Adjusting the maximum gap near the Fermi level of Al2O3 (C2/m) by share of Al replaced by Si

We want to find the share of Al replaced by Si at which the maximum gap near the Fermi level of Al2O3 (C2/m) comes to 4.054 eV, to within 0.090 eV, and use PBEsol calculations in Quantum ESPRESSO for this purpose. We cannot choose the setting freely, because runs are possible only at 0, 8.33, 12.5 and 25 %.

The search begins at 0 %, where the value is 4.553 eV.

Since the first run, made at the end of the range, gave a value that was too high, every setting that could lower it lies on the same side. We take 12.5 % next and find 3.885 eV.

Drawing a straight line through the last two results, we expect the target near 9.3 %. We run the closest available setting, 8.33 %, and obtain 4.098 eV.

The result therefore meets the target of 4.054 eV within the tolerance, and we end the search.